### Screening crystals that contain antimony by maximum zone-centre phonon frequency without LO shift

For 10 crystals that contain antimony, a maximum zone-centre phonon frequency without LO shift of 788 cm⁻¹ is sought, within 30 cm⁻¹. One candidate at a time is calculated, using vdW-DF-C09 in SIESTA. Earlier calculations give the following values of mean nearest-neighbour distance for the candidates.

| candidate | mean nearest-neighbour distance (Å) |
|---|---|
| In3AgSb2Te2 (P-4m2) | 2.809 |
| BiSb (R3m) | 3.030 |
| AlGaIn2Sb4 (Amm2) | 2.725 |
| Li2NbSbO6 (R-3) | 1.966 |
| AlGa2SbAs2 (P3m1) | 2.509 |
| LiSbSO (R3m) | 2.448 |
| InBSbN (P3m1) | 1.912 |
| BiSbTe3 (R3m) | 3.092 |
| B2SbN (P-6m2) | 1.945 |
| In3Sb2As (Imm2) | 2.717 |

The choice is guided by earlier results for crystals that contain antimony. In these, a larger mean nearest-neighbour distance mostly went with a lower maximum zone-centre phonon frequency without LO shift.

The first candidate is LiSbSO. Its maximum zone-centre phonon frequency without LO shift comes out as 355 cm⁻¹.

The value is too low. The next candidate, InBSbN, has a smaller mean nearest-neighbour distance (1.912 Å). For it, 842 cm⁻¹ is obtained.

The last two results are joined by a straight line. It meets the target near a mean nearest-neighbour distance of 1.971 Å. So Li2NbSbO6 is taken, at 1.966 Å, and gives 804 cm⁻¹.

This crystal is accordingly the one looked for, and no further crystals are examined.